# Li14P2N6O3 (P-3): search over biaxial strain in the (0001) plane for a target effective electron mass

I want to find the biaxial strain in the (0001) plane at which the effective electron mass of Li14P2N6O3 (P-3) reaches 0.648 mₑ, within 0.004 mₑ, using PBEsol calculations in VASP. The settings open to me are -2.4, 0, +1.2 and +2.4 %, and nothing else.

Starting at +2.4 %, I get 0.607 mₑ.

My starting point was already at the end of the range, and the result there was too low. That leaves only one direction to go, so the next run was +1.2 %, which gave 0.626 mₑ.

Drawing a straight line through the last two points puts the target near -0.2 %. At 0 %, the nearest available, the result is 0.648 mₑ.

Close enough to 0.648 mₑ. Search done.